Calculations at the HSE06@PBE level with GPAW were used to find the number of layers for which the electron affinity of HgI2 (P4_2/nmc) equals 4.285 eV to within 0.030 eV. All calculations were performed on geometries previously relaxed with r2SCAN+D3(BJ). Only the settings 1, 2, 3 and 5 layers could be sampled in the calculations.

A first run at 5 layers gave 4.388 eV.

The first run sat at the edge of the available settings and exceeded the target. The search therefore moved inward to 3 layers, where the result was 4.285 eV.

This is within the tolerance, and the search was therefore ended.